At what biaxial strain in the (10-10) plane does the in-plane stress of SrAuAs (P6_3/mmc) reach 1.4 GPa, within 0.3 GPa? Calculations with PET-OMat-S in UPET 0.3.1 are used to answer this. The settings open to calculation are restricted to -3, -1.5, +1.5 and +3 %.

The initial run is made at -3 % and gives -3.1 GPa. The search has so far produced a value that is too low. Because more stretching needs more tensile stress, it proceeds to -1.5 %, where the result is -1.5 GPa. The straight line through the two most recent results meets the target at about +1.2 %. The nearest possible setting is +1.5 %, and it gives 1.5 GPa. The result meets the target within the tolerance, and the search stops here, after three runs.